Search over strain along [11-20] under uniaxial stress for NbMoSe4 (P-3m1). Goal: density 6.559 g/cm³ ± 0.004 g/cm³. Each run uses r2SCAN+D3(BJ) in GPAW. The available settings are limited to -0.75, 0, +0.75 and +1.5 %.

Starting at 0 %, the calculation gives 6.585 g/cm³. The last result was too high. Given that stretching a crystal usually lowers its density, +1.5 % is chosen next. It yields 6.529 g/cm³. From a straight line through the two latest results, the target is expected near +0.70 %. At +0.75 %, the nearest setting available, the result is 6.556 g/cm³. The target was 6.559 g/cm³. This result is within tolerance, and the search stops here.